## Screening crystals of two elements for a target bulk modulus

I want to find which of the 10 crystals of two elements reaches a bulk modulus of 20.70 GPa, within 5.00 GPa. To answer this I calculate one candidate at a time with PET-OMat-S in UPET 0.3.1.

The candidates and their mean nearest-neighbour distances, taken from earlier calculations, are listed below.

\begin{tabular}{lr}
\hline
candidate & mean nearest-neighbour distance (Å) \\
\hline
Nb2Cu3 (P4/nmm) & 2.6109 \\
Si3Sb4 (P6\_3/m) & 2.6556 \\
CoRh (Pm) & 2.5340 \\
SiSn (zinc blende) & 2.6292 \\
KPb2 (cubic Laves) & 3.5855 \\
Co7Cu3 (P3m1) & 2.4548 \\
Co2Ag (I4/mmm) & 2.4804 \\
Hf3As4 (I-43d) & 2.7618 \\
MgO (rock salt) & 2.1283 \\
Na3Sb (P6\_3/mmc) & 3.1402 \\
\hline
\end{tabular}

Earlier results for crystals of two elements show that those with a larger mean nearest-neighbour distance mostly have a lower bulk modulus. This relation guides the choice among the candidates. Starting with SiSn, I obtain a bulk modulus of 52.37 GPa. The value lies above the target, which points to a larger mean nearest-neighbour distance. The next candidate is Hf3As4, with 2.7618 Å, and it yields 120.12 GPa. The result for Hf3As4 moved away from the target, against the rule of thumb, so mean nearest-neighbour distance is not the only factor. I continue the search. Since the result is above the target, I picked a crystal with a larger mean nearest-neighbour distance: KPb2, at 3.5855 Å. It gives 21.39 GPa. The result meets the target value 20.70 GPa, so this is the crystal I was looking for.